We search for the biaxial strain in the (11-20) plane that brings the band gap of ZnTe (wurtzite) to 1.79 eV, within 0.03 eV, using GLLB-SC calculations in GPAW 26.7.0. The crystal structures were relaxed beforehand with HSE06. Only the settings 0, +1, +2 and +3 % are accessible to the calculations.

We start at +2 % and obtain 1.55 eV. Since the value is too low and one point gives no direction, 0 % is tried next, giving 1.89 eV. Fitting a straight line to the last two runs puts the target near +0.6 %. At +1 %, the nearest available setting, the result is 1.72 eV. None of the available settings meets the target. The results for 0 % and +1 %, which are neighbours, enclose 1.79 eV but both lie outside the tolerance. Of the two, +1 % is closer, with 1.72 eV. Linear interpolation gives an estimate of about +0.6 %.